## Selecting from crystals with the half-Heusler structure a crystal of given lattice parameter a

There are 10 crystals with the half-Heusler structure to choose from, and the aim is a lattice parameter a of 5.496 Å, within 0.040 Å. Each candidate's lattice parameter a is computed separately at the r2SCAN level in VASP 6.6.1. The candidates, together with their mean atomic mass, already known, are set out below.

```
candidate,mean atomic mass (u)
MnAuSi,93
YPdSn,105
ZrCoSb,91
TiCoAs,61
ZnInGe,84
TiRhAs,75
TiIrAs,105
GaAgC,63
YCdPd,103
InAuGe,128
```

For crystals with the half-Heusler structure, previous results indicate that the lattice parameter a tends to be larger when the mean atomic mass is higher. This tendency informs which candidate is tried. Starting with TiIrAs, one obtains a lattice parameter a of 5.905 Å. Being too high, the result points towards a lower mean atomic mass. The choice falls on ZnInGe (84 u), which gives 6.450 Å. Contrary to the rule of thumb, ZnInGe has moved away from the target, and so the mean atomic mass cannot be the only factor. We carry on with the remaining candidates. To lower the result, a candidate with a lower mean atomic mass is needed, and GaAgC (63 u) is calculated next, giving 5.498 Å. This crystal therefore meets the requirement, and the search is complete.